Among 12 crystals of space group P1 that contain selenium, find one with a band gap of 1.1 eV to within 0.1 eV. Each candidate needs its own HSE06@PBE calculation in GPAW 26.7.0. Before these calculations, each crystal structure had been relaxed with r2SCAN.

We start from the mean atomic mass, which is known for all candidates:

| candidate | mean atomic mass (u) |
|---|---|
| Zr3HfSe8 | 90.33 |
| MgZnCd2Se4 | 78.80 |
| Mg4Se3S5 | 41.20 |
| Rb4B4Se9S3 | 59.60 |
| Be4Se3S5 | 36.11 |
| Na4Mg2SeS3 | 31.57 |
| TaNbSe5 | 95.53 |
| Mg2Cd2HgTe2Se3 | 96.61 |
| MgZnCd6Hg2Se10 | 97.75 |
| Mg3Zn2Cd5Se4S6 | 63.70 |
| Cd12TeSeS10 | 78.17 |
| Cs4Te3Se3 | 115.14 |

We use a rule from earlier results for crystals of space group P1 that contain selenium. A higher mean atomic mass usually comes with a smaller band gap. This guides the choice. We begin with Mg3Zn2Cd5Se4S6. It gives 2.2 eV. A higher mean atomic mass should bring the value down. So we try MgZnCd6Hg2Se10, at 97.75 u. The result is 1.2 eV. That is the crystal we wanted. It took two runs.